Using SevenNet-l3i5 in SevenNet 0.13.0, we calculate the maximum zone-centre phonon frequency without LO shift of 16 crystals of three elements, one at a time, until we find one at 869.35 cm⁻¹ within 20.00 cm⁻¹.

For each candidate, the mean nearest-neighbour distance is already known from earlier calculations. The values are collected in the following table.

```
candidate          mean nearest-neighbour distance (Å)
Al4Ni3Pt (Pm)                                   2.4470
MgRuO3 (R-3)                                    2.0229
PdRu4Si (P-6m2)                                 2.5070
Zr2HfN3 (I4/mmm)                                2.2582
InBSb2 (R3m)                                    2.4933
CuInS2 (P6_3/mmc)                               2.2693
Ta2CuO6 (Cmmm)                                  1.9662
FeRuS4 (P2/m)                                   2.2268
Al2InSb3 (P3m1)                                 2.7211
MnRuGe (P6_3/mmc)                               2.5061
TaNbN2 (Pmma)                                   2.2249
Al2PtRh (P4/mmm)                                2.6267
MgSc2O4 (I4/mmm)                                1.9035
Li5TaO5 (C2/m)                                  1.9887
CaZn5O6 (P-4m2)                                 2.0318
Al7Co4Ni3 (P3m1)                                2.4407
```

We can use what earlier results tell us about crystals of three elements. In these, the ones with a larger mean nearest-neighbour distance mostly have a lower maximum zone-centre phonon frequency without LO shift, and this steers the search.

The search opens with Zr2HfN3, whose calculated maximum zone-centre phonon frequency without LO shift is 497.18 cm⁻¹. The value lies below the target, so we turn to MgSc2O4, whose mean nearest-neighbour distance of 1.9035 Å is smaller. It comes out at 870.80 cm⁻¹. MgSc2O4 meets the target with 870.80 cm⁻¹, after two runs.